Volume per atom of Si (P4_32_12) as a function of share of Si replaced by C

For Si (P4_32_12), we look for the share of Si replaced by C that brings the volume per atom to 7.7 Å³, to within 0.6 Å³, using r2SCAN calculations in GPAW. The available settings are limited to 0, 33.3, 58.3, 75 and 100 %.

The first run, at 100 %, gives 5.6 Å³.

Run one used an extreme setting, and its value was too low. That leaves settings on one side only, and 75 % comes next, giving 7.7 Å³.

Close enough to 7.7 Å³, so no further runs are needed.